**Zr3GeO8 (I-42m): finding the share of Zr replaced by Sn that gives the wanted band gap**

I want to know at which share of Zr replaced by Sn the band gap of Zr3GeO8 (I-42m) reaches 4.0 eV, within 0.2 eV. I answer this with PBE calculations in VASP 6.6.1. The available runs cover 0, 33.3, 66.7 and 100 % and nothing in between.

My first calculation is at 33.3 %. It gives 2.3 eV.

The result lies below the target. I do not yet know which way to go, so I try 0 %, which gives 4.0 eV.

This lies close enough to the target of 4.0 eV, and I stopped after two runs.